For Sc2PCl3 (P4/mmm), which strain along [110] under uniaxial stress gives a mean nearest-neighbour distance of 2.5020 Å? A result within 0.0005 Å counts. We find out with PBEsol in Quantum ESPRESSO. Only a fixed set of settings can be run: -1.5, 0, +1.5 and +3 %.

We start at 0 %. The result is 2.5047 Å. With the value too high, we look to what we know: stretching a crystal usually moves its atoms apart. This points to −1.5 %, which gives 2.5018 Å. That is within the tolerance, so the search stops here. An interpolation between the runs puts exactly 2.5020 Å at roughly −1.40 %.